Selecting by change in volume per atom among point defects in crystals that contain oxygen

My question here is which of 14 point defects in crystals that contain oxygen reaches a change in volume per atom of 2.08 %, with a tolerance of 0.20 %. I answered it by calculating candidates one after another with PBE in VASP 6.6.1. For each candidate I already have the distance to the site's neighbours from previous calculations, which the following table lists.

```
candidate  crystal structure                                                              defect  mean distance to neighbours (Å)
Ba2ZrPbO6             P4/mmm                                          Al-doped, cell of 40 atoms                           1.9953
MgZnO2                P4/mmm   Bi-doped, +3% biaxial strain in the (001) plane, cell of 32 atoms                           2.3365
MgO                     R-3m  N-doped, −2.4% biaxial strain in the (111) plane, cell of 32 atoms                           2.1166
ZrTiO4                  P2_1                                           V-doped, cell of 24 atoms                           2.0561
ZnO              zinc blende                                           S-doped, cell of 32 atoms                           2.2700
ScTaPb2O6               Amm2                                          Al-doped, cell of 30 atoms                           1.8418
ScGaO3                   R3c                                          Sn-doped, cell of 40 atoms                           2.2204
Ag3BO3                  R-3c                                          Hg-doped, cell of 28 atoms                           2.4655
Ti2O               CdI2 type                                                             5.56% W                           2.2419
Li2NbAsO6                 R3                                           P-doped, cell of 40 atoms                           1.7471
SnO2                P4_2/mnm                                           H-doped, cell of 24 atoms                           2.1782
HfTi2GeO8               P2/m                                           F-doped, cell of 24 atoms                           2.1380
Cu2O                   Pn-3m                                           F-doped, cell of 24 atoms                           2.0443
Na6PbO5                 I4mm                                                            5.56% Cd                           2.2283
```

To choose among the candidates, I rely on a trend seen in earlier results for point defects in crystals that contain oxygen: where the distance to the site's neighbours is larger, the change in volume per atom is mostly larger as well. The first candidate is Bi-doped MgZnO2, with a change in volume per atom of 4.41 %. This is too high, so I turned to a crystal with a smaller distance to the site's neighbours: N-doped MgO, whose distance to the site's neighbours is 2.1166 Å. It gives 0.77 %. The straight line through the previous two points meets the target at a distance to the site's neighbours near 2.1957 Å. I chose H-doped SnO2, at 2.1782 Å, as the nearest remaining candidate and found 2.22 %. This is the crystal I was looking for, so the search ends here, after three runs.